I want the pressure at which the volume per atom of InN (wurtzite) reaches 15.53 Å³, within 0.02 Å³. I calculate it with PBEsol in ABINIT 10.8.3. The available settings are 0, 1.5, 3 and 4.5 GPa, and nothing in between.

I start at 3 GPa. It gives 15.21 Å³. The value so far is too low. Since pressure lowers the volume per atom, I moved to 1.5 GPa, which gave 15.37 Å³. Drawing a straight line through the last two results, I expect the target at about 0.0 GPa. At 0 GPa, the nearest setting, the result is 15.53 Å³. That meets the target of 15.53 Å³, and I end the search.

The table lists every run so far, in the order of execution.

| pressure (GPa) | volume per atom (Å³) |
|---|---|
| 3 | 15.21 |
| 1.5 | 15.37 |
| 0 | 15.53 |